I want to find the biaxial strain in the (001) plane at which NaTaO3 (cubic perovskite) has a mean nearest-neighbour distance of 2.132 Å, within 0.001 Å. For this I use LDA in VASP. I can only run the calculation at 0, +1, +2 and +3 %, so I will restrict the search to these settings.

At 0 % I obtain 2.125 Å. The value so far is too low. Since stretching a crystal usually moves its atoms apart, I move to +2 %, which gives 2.140 Å. A straight line through the last two runs reaches the target at about +0.9 %. The nearest setting available is +1 %, which gives 2.132 Å. That is within the tolerance, so I stop here.

Here I summarise all of the runs above, keeping the order in which I made them.

| strain (%) | mean nearest-neighbour distance (Å) |
|---|---|
| 0 | 2.125 |
| 2 | 2.140 |
| 1 | 2.132 |